**Adjustment of pressure to reach a prescribed volume per atom for Mg2Ge (antifluorite)**

For Mg2Ge (antifluorite), the pressure giving a volume per atom of 19.5 Å³ within 0.3 Å³ is located with LDA calculations in the unnamed code. Calculations can be carried out only at -2, -1, 0, 0.9, 4.5, 9, 22.5 and 30 GPa.

At 30 GPa, a value of 15.4 Å³ is obtained. It is known that pressure lowers the volume per atom. With the current value too low, 0.9 GPa was therefore chosen next, and 20.4 Å³ was obtained.

A linear estimate from the last two runs puts the target near 6.14 GPa. At 4.5 GPa, the closest setting available, 19.3 Å³ is obtained. Since the target is reached within the tolerance, the search is complete.

Listed below are all of the runs mentioned, in the order in which they were performed.

```
pressure (GPa)  volume per atom (Å³)
30                              15.4
0.9                             20.4
4.5                             19.3
```